## A screen of crystals with the Heusler structure for a chosen mean nearest-neighbour distance

The goal is a mean nearest-neighbour distance of 2.5677 Å, within 0.0100 Å, among 11 crystals with the Heusler structure. Each candidate is calculated in turn, using LDA in GPAW.

Below, every candidate appears with its known mean atomic mass.

| candidate | mean atomic mass (u) |
|---|---|
| Al2NiMo | 52.2 |
| ScPd2Sn | 94.1 |
| Ta2ZnMo | 130.8 |
| Cd2AgAu | 132.4 |
| MgZnAg2 | 76.4 |
| ScNi2Sn | 70.3 |
| LuPd2Pb | 148.8 |
| Ti2CuMo | 63.8 |
| ScPt2Sn | 138.5 |
| GaFeCo2 | 60.9 |
| MgScAg2 | 71.3 |

For crystals with the Heusler structure, earlier results mostly pair a higher mean atomic mass with a larger mean nearest-neighbour distance. Candidates are picked with this in mind.

1. A first run on Ta2ZnMo yields 2.7315 Å.
2. With the result too high, we turn to ScPd2Sn, which has a lower mean atomic mass (94.1 u). Result: 2.7839 Å.
3. The rule of thumb fails for ScPd2Sn, whose result moved away from the target. Mean atomic mass is not everything, so we keep going. With the result too high, we turn to Al2NiMo, which has a lower mean atomic mass (52.2 u). Result: 2.5662 Å.

That matches the target of 2.5677 Å, and the search among crystals stops here.